Screening crystals that contain zirconium by shear modulus

The aim is to find, among 14 crystals that contain zirconium, a crystal whose shear modulus comes to 25.3 GPa within 3.0 GPa. The shear modulus of one candidate at a time is calculated with PBE in CP2K 2026.2. For each candidate, the formation energy is already available from earlier calculations and is collected in the table that follows.

```
candidate             formation energy (eV/atom)
ZrHg3 (Cu3Au type)                         -0.08
ZrO2 (P4_2/mnm)                            -3.37
Sr2ZrTiO6 (Fm-3m)                          -3.21
ZrSiCN (P4/mmm)                            -0.35
SrZrSeO2 (P4/mmm)                          -2.54
ZrGe (rock salt)                           -0.76
ZrCdN2 (R-3m)                              -0.74
YZr3 (Cu3Au type)                           0.13
ScZr3 (Cu3Au type)                          0.03
ZrZn2In (P4/mmm)                           -0.30
ZrGeO4 (Cmmm)                              -2.36
ZrTaGe2 (R-3m)                             -0.35
ZrWTe8 (P422)                              -0.24
ZrCoP (half-Heusler)                       -0.96
```

Among crystals that contain zirconium, earlier results indicate that a higher formation energy mostly goes with a lower shear modulus, so the search was steered by the formation energy of each candidate. The first candidate is Sr2ZrTiO6, which gives 95.7 GPa. Being above the target, this calls for a higher formation energy. The next candidate is therefore ZrCdN2, whose formation energy of -0.74 eV/atom leads to 55.3 GPa. That result is too high, so the next candidate is a crystal with a higher formation energy: YZr3, whose formation energy is 0.13 eV/atom. It gives 25.8 GPa. With this the search ended, since this crystal meets the target of 25.3 GPa, after three runs in total.